## Screening crystals of two elements for a target mean nearest-neighbour distance

This page tracks a search through 12 crystals of two elements for a mean nearest-neighbour distance of 2.46 Å within 0.02 Å, with each candidate calculated separately in Quantum ESPRESSO 7.5 at the PBE level.

The mean atomic mass is already known for every candidate and is listed below.

\begin{tabular}{lrr}
\hline
candidate & structure & mean atomic mass (u) \\
\hline
Ta2O5 & I4/mmm & 63.1 \\
PdTe & NiAs type & 117.0 \\
FeNi & R-3m & 57.3 \\
AuPd & R-3m & 151.7 \\
PdPt & P-3m1 & 150.8 \\
GaPt & P2\_13 & 132.4 \\
YN & rock salt & 51.5 \\
CoAg & Cmmm & 83.4 \\
CoAg & P4/mmm & 83.4 \\
NbMn2 & P6\_3/mmc & 67.6 \\
AuSn3 & Cu3Au type & 138.3 \\
FeRu & CsCl type & 78.5 \\
\hline
\end{tabular}

To pick candidates, we rely on what earlier results for crystals of two elements show: those with a higher mean atomic mass mostly also have a larger mean nearest-neighbour distance.

A first calculation for FeNi gives a mean nearest-neighbour distance of 2.52 Å. The target lies below this value. The next crystal should have a lower mean atomic mass, and YN, at 51.5 u, is chosen. Its result is 2.45 Å. This is the crystal we were looking for, so the search ends here, after two runs.